### A target defect formation energy among antimony vacancies in crystals that contain arsenic

Here there are 11 antimony vacancies in crystals that contain arsenic, and the goal is the one whose defect formation energy comes to 4.1 eV, within 0.1 eV. Each candidate is calculated separately with SevenNet-0, using SevenNet.

Earlier calculations provide the maximum shift of a host atom for all of the candidates, collected in this table:

| candidate | crystal structure | defect | max. shift of a host atom (Å) |
|---|---|---|---|
| B2SbAs | P-4m2 | Sb vacancy, cell of 31 atoms | 0.93 |
| Al4Sb2AsP | R3m | Sb vacancy (site 1 of 2), cell of 31 atoms | 0.67 |
| Al2SbAs | R3m | Sb vacancy, cell of 27 atoms | 0.70 |
| Na2Mn2SbAs | P4mm | Sb vacancy, cell of 23 atoms | 0.13 |
| Al3Ga4InSb6As2 | Pm | Sb vacancy (site 6 of 6), cell of 31 atoms | 0.77 |
| Ga2SbAs | R3m | Sb vacancy, cell of 27 atoms | 0.68 |
| In4SbAs2P | Pmm2 | Sb vacancy, cell of 31 atoms | 0.62 |
| In6Sb2AsP3 | P3m1 | Sb vacancy (site 2 of 2), cell of 35 atoms | 0.52 |
| Al6Sb2As3P | Pmm2 | Sb vacancy (site 1 of 2), cell of 23 atoms | 0.70 |
| Ga4In2Sb5As | Pm | Sb vacancy (site 2 of 5), cell of 23 atoms | 0.07 |
| In5Sb2AsP2 | R3m | Sb vacancy (site 1 of 2), cell of 29 atoms | 0.56 |

We lean on earlier results for antimony vacancies in crystals that contain arsenic here, which show that those with a larger maximum shift of a host atom mostly also have a higher defect formation energy.

We start with the Sb vacancy in Ga2SbAs, and its defect formation energy comes out as 1.6 eV. The value is too low. The next choice is therefore the Sb vacancy in B2SbAs, which has a larger maximum shift of a host atom of 0.93 Å, and its result is 4.1 eV. So this is the crystal we were looking for.